Task: which of 12 cadmium-doped crystals that contain phosphorus has a substitution energy of 1.03 eV, within 0.03 eV? We calculate the substitution energy with PBEsol in VASP, one candidate at a time.

We already know the distance to the site's neighbours of every candidate from earlier calculations:

```
candidate    crystal structure                                                             defect  mean distance to neighbours (Å)
Ga4PN3                    P3m1                                         Cd-doped, cell of 32 atoms                           2.1957
AlIn3As3P                 P3m1                                         Cd-doped, cell of 32 atoms                           2.5557
Cu3PTe4                  I-42m                                         Cd-doped, cell of 32 atoms                           2.8045
GaIn2P3                  I-4m2  Cd-doped, −1% biaxial strain in the (001) plane, cell of 30 atoms                           2.5299
Ga2InP3                   P3m1                                         Cd-doped, cell of 24 atoms                           2.5091
Au2PbP2                   Cmcm                                         Cd-doped, cell of 30 atoms                           2.5008
Al3In2AsP4                Imm2                                         Cd-doped, cell of 30 atoms                           2.5438
GaInAsP                    R3m                                         Cd-doped, cell of 28 atoms                           2.5785
Al3GaSbAs2P                 Pm                                         Cd-doped, cell of 32 atoms                           2.6312
MgPd5P                  P4/mmm                                         Cd-doped, cell of 28 atoms                           2.8122
Al2AsPO8                   I-4                                         Cd-doped, cell of 24 atoms                           2.1264
Al2InAsP2                 Imm2                                         Cd-doped, cell of 30 atoms                           2.5733
```

Earlier results for cadmium-doped crystals that contain phosphorus show a pattern. Those with a larger distance to the site's neighbours mostly have a lower substitution energy. This guides our choice.

The first candidate is Cd-doped Ga2InP3. The calculation gives 1.33 eV. The value is above the target. So the next crystal should have a larger distance to the site's neighbours. Cd-doped Al3In2AsP4 has 2.5438 Å, and it gives 1.02 eV. This is the crystal we were looking for.